Films with (110) faces that contain tellurium: selecting by ionisation energy

Search among 14 films with (110) faces that contain tellurium for an ionisation energy of 4.81 eV, within 0.04 eV. Each ionisation energy is calculated separately, with PBEsol in VASP.

Earlier calculations give the mean nearest-neighbour distance of each candidate:

| candidate | crystal structure | film | mean nearest-neighbour distance (Å) |
|---|---|---|---|
| WSnTe2S2(110) | Imm2 | 10.7 Å | 2.513 |
| Hf3Sn3Te2S10(110) | – | 8 Å, Te at the surface | 2.476 |
| Hg5Te3Se2(110) | – | 12 Å, Se at the surface | 2.709 |
| Hg2TeSe(110) | – | 9 Å, Te at the surface | 2.637 |
| InTe(110) | C2/m | 16.6 Å | 2.896 |
| BeTe(110) | zinc blende | 7.9 Å | 2.386 |
| MgCdTe2(110) | I-42d | 11.4 Å | 2.760 |
| Be3Te2S(110) | – | 12 Å, S at the surface | 2.257 |
| HgTe(110) | zinc blende | 11.5 Å | 2.780 |
| HgCdTe2(110) | Pmc2_1 | 4.0 Å | 2.752 |
| Pb5TeSe4(110) | C2/m | 8.2 Å | 2.843 |
| Pb2TeS(110) | P4/mmm | 12.6 Å | 2.888 |
| Cs2Te(110) | Pnma | 9.7 Å | 3.670 |
| In2TeS(110) | Pmn2_1 | 7.8 Å | 2.702 |

For films with (110) faces that contain tellurium, a larger mean nearest-neighbour distance mostly goes with a lower ionisation energy. We use this to pick the next candidate.

First candidate: Be3Te2S(110), giving 5.09 eV. Since the result is too high, the next candidate has a larger mean nearest-neighbour distance. This is BeTe(110), with 2.386 Å. Its result: 5.34 eV. BeTe(110) breaks the rule of thumb. Its result lies further from the target. Other factors besides the mean nearest-neighbour distance matter. The search continues. Since the result is too high, the next candidate has a larger mean nearest-neighbour distance. This is Hg2TeSe(110), with 2.637 Å. Its result: 4.79 eV. The result is within the tolerance. The search ends with this crystal.